Which of 10 crystals that contain silicon has a minimum direct gap of 5.726 eV, within 0.100 eV? Minimum direct gap is calculated one candidate at a time with HSE06@PBE in GPAW. Geometries come from an earlier relaxation with PBEsol.

Mean atomic mass is known for all candidates and listed here:

\begin{tabular}{lr}
\hline
candidate & mean atomic mass (u) \\
\hline
Mg4SiGeSn2N8 (P1) & 34.21 \\
Si3Ge (Pmn2\_1) & 39.22 \\
Si3N4 (I-43d) & 20.04 \\
Si2CN4 (Aea2) & 17.74 \\
MgZnSi2O6 (C2/c) & 24.18 \\
HfSi2N4 (Cc) & 41.53 \\
ZrSi2O6 (C2) & 27.04 \\
Y2WSiO8 (I-4) & 43.14 \\
CdSi2PbO7 (C2) & 44.34 \\
ZrSiO4 (I4\_1/a) & 30.55 \\
\hline
\end{tabular}

For crystals that contain silicon, earlier results link a higher mean atomic mass mostly to a smaller minimum direct gap, which guides the next choice. Run 1 is Si3Ge, with minimum direct gap at 1.204 eV. That is too low, so the next candidate has a lower mean atomic mass: Si2CN4, with 17.74 u. It gives 5.802 eV. This crystal meets the target of 5.726 eV within tolerance. Search ends.